# Search over share of Bi replaced by Sb for a specified mean nearest-neighbour distance of Li2AgBi (F-43m)

At what share of Bi replaced by Sb does Li2AgBi (F-43m) have a mean nearest-neighbour distance of 2.94 Å, within 0.01 Å? This is determined by calculation, using r2SCAN in VASP. For this study, calculations are possible at 0, 25, 50 and 100 % and at no other setting.

We began at 25 %, which gives 2.89 Å.

This is too low, and a single run does not show which way to go, so a second run was made at 50 %. It gives 2.88 Å.

Wrong direction: the next run was therefore at 0 %, on the opposite side, and gives 2.94 Å.

This is within tolerance of the target, so the search ends after three runs.

All calculations referred to above are set out below in the order performed.

```
share replaced (%)  mean nearest-neighbour distance (Å)
25                                                 2.89
50                                                 2.88
0                                                  2.94
```